The target is a volume per atom of 23.528 Å³ for RuSnAs2 (R3m), with an accepted deviation of 0.030 Å³. The required pressure is found from a series of PBEsol calculations in VASP. Runs are possible at the following settings only: 0, 0.5, 1 and 2 GPa.

At 0 GPa, a value of 23.706 Å³ is obtained in the first run. So far the result is too high. It is known that pressure lowers the volume per atom. The search is therefore moved to 1 GPa, and 23.391 Å³ is obtained. A straight line through the last two runs reaches the target at about 0.57 GPa. The nearest available setting, 0.5 GPa, is used next and gives 23.545 Å³. This is within the tolerance around the target of 23.528 Å³, and the search is ended after three runs.